# Which of the films with (11-20) faces that contain sulfur reaches a given ionisation energy

The runs below search 10 films with (11-20) faces that contain sulfur for one whose ionisation energy is 5.267 eV, allowing 0.060 eV either way. Each run covers one candidate and uses PBEsol in VASP 6.6.1.

The following table collects the band gap of the candidates, as found in earlier calculations.

| candidate | crystal structure | film | band gap (eV) |
|---|---|---|---|
| ZnAlPS(11-20) | R3m | 5.7 Å | 1.152 |
| ZnGaPS(11-20) | R3m | 3.8 Å | 2.454 |
| Ba2SO(11-20) | R-3m | 8.3 Å | 2.279 |
| GaCuSeS(11-20) | P3m1 | 7.7 Å | 0.715 |
| ZnS(11-20) | wurtzite | 9.5 Å | 2.624 |
| InAgS2(11-20) | P3m1 | 6.1 Å | 0.876 |
| Mg5TeS4(11-20) | R-3m | 7.5 Å | 1.084 |
| CdPb4Te4S(11-20) | R3m | 8.8 Å | 0.964 |
| AlAgS2(11-20) | P3m1 | 8.7 Å | 1.434 |
| Mg4TeSeS2(11-20) | P3m1 | 4.2 Å | 3.063 |

Earlier results for films with (11-20) faces that contain sulfur show that those with a larger band gap mostly have a higher ionisation energy. This guides the choice of candidates.

First, ZnGaPS(11-20) is calculated. Its ionisation energy is 5.843 eV. That is above the target. The next candidate therefore has a smaller band gap: AlAgS2(11-20), at 1.434 eV, which gives 5.834 eV. Too high, so the next choice is GaCuSeS(11-20), whose band gap is smaller (0.715 eV). The result is 5.164 eV. Drawing a straight line through the last two points gives a band gap of roughly 0.826 eV for the target, and the nearest remaining candidate, InAgS2(11-20) (0.876 eV), yields 5.475 eV. The search ends here without a match. Judging by the results so far and by the rule that guided the search, the wanted crystal should have a band gap between 0.715 eV and 0.876 eV, but none of the untried candidates lies in that range. The closest result was that of GaCuSeS(11-20), at 5.164 eV.